This entry seeks the strain along [001] under uniaxial stress at which Ta2WMo3C6 (Cm) has a density of 11.46 g/cm³. A deviation of 0.02 g/cm³ is accepted. The runs use PBE in Quantum ESPRESSO 7.5. Each run must use one of the settings 0, +1.5, +3 and +4.5 %.

The first run, at 0 %, gives 11.69 g/cm³.

The value so far is too high. It is known that stretching a crystal usually lowers its density. The next setting is chosen on the side this points to. That setting is +3 %. It gives 11.51 g/cm³.

Drawing a straight line through the last two results gives about +3.8 %. The closest setting available is +4.5 %. It yields 11.43 g/cm³.

No available setting meets the target of 11.46 g/cm³. The two neighbouring settings +3 % and +4.5 % bracket it. Both results fall outside the tolerance. The nearest is +4.5 %, which gives 11.43 g/cm³. Linear interpolation puts the target near +3.9 %.